## A wanted elastic constant C12 among crystals that contain aluminium

We look for an elastic constant C12 of 154 GPa, within 4 GPa, among 9 crystals that contain aluminium. Each candidate is calculated in turn with PET-OMAD-S in UPET. Here are the volumes per atom of all candidates, taken from earlier calculations.

| candidate | volume per atom (Å³) |
|---|---|
| AlIn2Sb2N (I-4m2) | 25.236 |
| Sc2Al2GaN5 (R3m) | 12.125 |
| AlInS3 (R-3) | 19.433 |
| Zr2Al3In3 (P-4m2) | 19.299 |
| Al4Sb3As (R3m) | 27.518 |
| AlRu (CsCl type) | 13.154 |
| AlCuSe2 (I-42d) | 21.291 |
| Al4Cu11Ag (P-4m2) | 12.306 |
| Al3CoNiRu (P4mm) | 12.105 |

The choice is guided by a trend seen earlier for crystals that contain aluminium. Those with a larger volume per atom mostly show a lower elastic constant C12. We start with AlIn2Sb2N. Its elastic constant C12 comes out as 46 GPa. Below the target. Next is Al3CoNiRu, with a volume per atom of 12.105 Å³, which is smaller. The calculation gives 155 GPa. That matches the target 154 GPa within the tolerance, and the search ends after two runs.